This section searches 10 crystals that contain germanium for one with a maximum zone-centre phonon frequency without LO shift of 762.18 cm⁻¹ within 30.00 cm⁻¹. Each candidate's maximum zone-centre phonon frequency without LO shift is calculated in turn with PBE+D3(BJ), using Quantum ESPRESSO.

The candidates and their mean nearest-neighbour distance, as obtained in earlier calculations, are tabulated below.

| candidate | structure | mean nearest-neighbour distance (Å) |
|---|---|---|
| GeSeS | P3m1 | 2.48 |
| RbGeBr3 | cubic perovskite | 2.96 |
| GePbAs2 | R3m | 2.53 |
| Ge2CO2 | I-4m2 | 1.85 |
| GeS2 | P4_2/nmc | 2.25 |
| SiGeN2 | R3m | 1.82 |
| CdGeBr6 | R3 | 2.55 |
| GeSiC2 | P-6m2 | 1.82 |
| ZnGeN2 | R3m | 1.88 |
| Ge2P2Te | P-3m1 | 2.44 |

Previous results show a tendency, within crystals that contain germanium, for a larger mean nearest-neighbour distance to go with a lower maximum zone-centre phonon frequency without LO shift. This informs the order in which candidates are examined. The first candidate is GeSiC2, whose maximum zone-centre phonon frequency without LO shift comes out at 922.53 cm⁻¹. The result lies above the target. The next choice, ZnGeN2, has a larger mean nearest-neighbour distance of 1.88 Å and gives 768.06 cm⁻¹. That matches the target of 762.18 cm⁻¹ to within tolerance, so this crystal is the one sought, found after two runs.